Among 10 crystals that contain nickel, I wanted to find one with a Young's modulus of 233 GPa, allowing 2 GPa. Rather than calculating all of them, I computed the Young's modulus with MEAM in LAMMPS 22 Jul 2025 for one candidate after another. From earlier calculations, the volume per atom of each candidate is already known. I list these values in the following table.

| candidate | structure | volume per atom (Å³) |
|---|---|---|
| Ni6Pd | R-3 | 11.575 |
| Ni3Pd2 | I4/mmm | 12.579 |
| MnCoNi6 | Amm2 | 11.113 |
| Fe2CoNi | I-4m2 | 11.480 |
| AlNi | P4/mmm | 11.907 |
| Fe3Ni | Fm-3m | 11.661 |
| MnFeNi6 | Fm-3m | 11.272 |
| Ni3Pd | P2_1/m | 12.049 |
| Co2Ni5 | Immm | 10.970 |
| NiCu4 | C2/m | 11.614 |

To choose among the candidates, I rely on a trend seen in earlier results for crystals that contain nickel: where the volume per atom is larger, the Young's modulus is mostly lower.

For Fe3Ni, the first candidate, I obtain 176 GPa.

Since the value falls short of the target, the next candidate should have a smaller volume per atom. I chose Co2Ni5 (10.970 Å³) and obtained 234 GPa.

I thus arrive at Co2Ni5, whose value of 234 GPa meets the target of 233 GPa.